Using HSE06 in VASP, we look for the pressure at which the band gap of PaBa2YO6 (Fm-3m) equals 5.576 eV to within 0.007 eV. Structural relaxation was done beforehand with r2SCAN. Only the settings 0, 2.5, 5 and 10 GPa can be computed, and the search is restricted to these values.

Our starting point is 5 GPa, which gives 5.537 eV.

Since the result is too low and the direction is not yet known, a second run follows at 0 GPa, giving 5.614 eV.

From the last two runs, a linear estimate gives about 2.5 GPa. At 2.5 GPa, the nearest available setting, the result is 5.573 eV.

Since this is within the tolerance, we stop here.

Below, the same runs are set out in a single table, in the order in which they were carried out.

| pressure (GPa) | band gap (eV) |
|---|---|
| 5 | 5.537 |
| 0 | 5.614 |
| 2.5 | 5.573 |